## Picking one of the crystals that contain cobalt by its elastic constant C33

The task is to find which of 11 crystals that contain cobalt has an elastic constant C33 of 207.0 GPa, within 8.0 GPa. The elastic constant C33 is calculated one candidate at a time with PET-OMat-S in UPET.

The table below lists the volume per atom for each candidate, as known from earlier calculations.

```
candidate            volume per atom (Å³)
CoCuS2 (R-3m)                        13.8
Co2Pt2SnSb (R3m)                     19.0
TiNbCo4 (R-3m)                       12.4
CoCuPdSn (P3m1)                      16.7
Co2Pd5Pt (P4/mmm)                    14.4
CoRuO3 (R3c)                         10.5
Mn3Co3Ni2N2 (P-4m2)                  10.4
CoNi2Pt (R-3m)                       12.3
Mn3Fe8Co (R32)                       10.3
Co3Cu (P4/mmm)                       11.1
Mn2Fe3Co3 (R-3m)                     11.4
```

A helpful pattern from earlier work on crystals that contain cobalt is that those with a larger volume per atom mostly have a lower elastic constant C33. We can use that to decide which candidate to try.

The first candidate is TiNbCo4, and its elastic constant C33 comes out at 350.0 GPa. The result is above the target. I therefore moved to a crystal with a larger volume per atom, namely CoCuPdSn (16.7 Å³), which gives 155.4 GPa. The result is below the target. I therefore moved to a crystal with a smaller volume per atom, namely Co2Pd5Pt (14.4 Å³), which gives 210.2 GPa. That is close enough to 207.0 GPa, so the search stops with this crystal.